The Debye temperature of SiGe (zinc blende) is to be brought to 467 K, within 20 K, by a suitable choice of share of Ge replaced by C. The calculations use PBEsol in VASP. Runs are possible at 0, 25, 75 and 100 %, and not at any setting in between.

The first run, at 75 %, gives 766 K. The value is too high, but one run alone does not show the direction. A run at 100 % follows and gives 1147 K. The value moved away from the target, so the search turns to 0 %, on the other side, which gives 455 K. Since this falls within the tolerance, the search is complete after three runs. An interpolation between the runs places the exact value of 467 K at about 2.9 %.